At what uniaxial strain along y does Ti3Al (P6_3/mmc) reach a pressure of 6.5 GPa, to within 0.3 GPa? To find out, we run r2SCAN calculations in the unnamed plane-wave code at several settings. Calculations are possible at -4.87, -1.37, -1.31 and -1.15 %, and at no other settings.

We start at -1.31 % and get 1.6 GPa. We know that stretching a crystal lowers the pressure in it. With the current value too low, the workflow steps to -1.37 % and obtains 1.7 GPa.

The last two results, joined by a straight line, point to about -4.250 %. Running at the nearest available setting, -4.87 %, gives 6.6 GPa. That is close enough to 6.5 GPa, and the search ends after three runs.